Which of 10 crystals that contain yttrium reaches a band gap of 1.651 eV, within 0.100 eV? Candidates are calculated one after another with PBEsol in VASP 6.6.1. The candidates and their volumes per atom, from earlier calculations:

| candidate | structure | volume per atom (Å³) |
|---|---|---|
| Sr2YVO6 | Fm-3m | 13.223 |
| NaYAsBr | P4/mmm | 24.424 |
| YScInN3 | Pmmm | 12.741 |
| Y2GaInN4 | P2/m | 12.634 |
| Y2ScAlN4 | P-42m | 14.868 |
| LaYCu2Sb4 | P4mm | 22.986 |
| K3La2YTe6 | C2/m | 36.565 |
| YAlO3 | I4/mcm | 9.988 |
| YAl2SiGe | P-3m1 | 19.962 |
| YAl2InO6 | P-3m1 | 11.299 |

For crystals that contain yttrium, earlier results link a larger volume per atom to a smaller band gap in most cases. This trend guides which candidate comes next.

Starting with Y2ScAlN4, the calculated band gap is 0.850 eV. To raise the value, YAl2InO6 (volume per atom 11.299 Å³, so smaller) is tried: 2.618 eV. From a straight line through the last two points, the target lies at a volume per atom of roughly 13.251 Å³. Sr2YVO6, with 13.223 Å³, comes closest and gives 1.391 eV. A straight-line estimate gives a volume per atom of about 12.815 Å³. Of the remaining candidates, YScInN3 at 12.741 Å³ is nearest. Result: 0.736 eV. YScInN3 shifted the value the wrong way. Volume per atom does not account for everything here. Y2GaInN4 follows, chosen for its smaller volume per atom of 12.634 Å³. Result: 1.602 eV. With this result inside the tolerance, this crystal is the answer. The search ends.